Here are 13 crystals of four elements. We want one whose mean nearest-neighbour distance comes to 2.491 Å, within 0.060 Å. Candidates are calculated one after another with PBE in VASP 6.6.1.

For every candidate, the mean atomic mass is already known:

| candidate | structure | mean atomic mass (u) |
|---|---|---|
| Sr2HfTiO6 | Amm2 | 49.76 |
| Co3NiPdPt | Pmm2 | 89.50 |
| LaSc2AlO6 | P3m1 | 35.18 |
| CsPbIBr2 | P4/mmm | 125.36 |
| ZrSiGeO6 | P2 | 31.99 |
| MgVCu2O4 | P-6m2 | 33.29 |
| Ba2NbAlO6 | Pmm2 | 49.05 |
| GaInSbP | Ima2 | 84.32 |
| LiCuRu2O6 | R32 | 36.86 |
| Ta4Nb2CN5 | Pm | 82.64 |
| Zr2HfTiO8 | I-4 | 44.73 |
| HfSiSnO6 | P2 | 46.81 |
| Ba2NaLiBi2 | P-62m | 120.42 |

Among crystals of four elements, a higher mean atomic mass usually goes with a larger mean nearest-neighbour distance. The search uses this as a guide.

1. Starting with Ba2NbAlO6, we get 2.136 Å.
2. This is below the target. A candidate with a higher mean atomic mass should help, and Ta4Nb2CN5 has one, at 82.64 u. Its result is 2.093 Å.
3. With Ta4Nb2CN5, the value went the wrong way. The mean atomic mass clearly does not tell the whole story. We continue. We are below the target, so the next crystal should have a higher mean atomic mass. Ba2NaLiBi2 fits, with 120.42 u, and gives 3.354 Å.
4. The last two results define a straight line. It reaches the target at a mean atomic mass of roughly 94.56 u. Co3NiPdPt, at 89.50 u, is the nearest candidate left, and it gives 2.502 Å.

That result is close enough to the target of 2.491 Å. The search ends with this crystal.